## A wanted Young's modulus among crystals of space group P4/mmm that contain ruthenium

We calculate the Young's modulus of 12 crystals of space group P4/mmm that contain ruthenium one after another, with PET-MAD-S 1.6 in UPET, until one lands within 6.0 GPa of 281.4 GPa. The formation energy of each candidate is known from earlier calculations and appears below.

| candidate | formation energy (eV/atom) |
|---|---|
| Cu2RuMo | 0.3409 |
| TaVRu2 | -0.3300 |
| TiRu2W | -0.3328 |
| NbAlRu2 | -0.6340 |
| YHfRu2 | -0.6418 |
| TiAgRu2 | -0.0478 |
| Al2PtRu | -1.0041 |
| Ta2NbRu3 | -0.3291 |
| TiInRu2 | -0.4543 |
| LaCd2Ru2B | -0.1971 |
| TaNbRu6 | -0.1691 |
| TiTaRu2 | -0.6188 |

Earlier results for crystals of space group P4/mmm that contain ruthenium show a trend: as the formation energy grows, the Young's modulus mostly falls. This trend steers the choice of the next candidate.

For TiAgRu2, the first candidate, the calculation gives 146.2 GPa. The result falls short of the target. We move to a lower formation energy and pick Al2PtRu (-1.0041 eV/atom), which gives 282.1 GPa. This is the crystal sought. The search takes two runs in all.